At which biaxial strain in the (001) plane does the volume per atom of Ta2AsP (Imm2) come to 16.629 Å³, within 0.020 Å³? I settle this with PBE calculations in VASP. The protocol allows runs at -2.25, -1.5, -0.75 and 0 % and at no other settings.

Run 1 is at -2.25 %. It gives 16.382 Å³. The last run left the value too low. Given that stretching a crystal usually gives it more volume, the next setting should be -0.75 %. With it I get 16.624 Å³. The result lies within the tolerance. I end the search after two runs.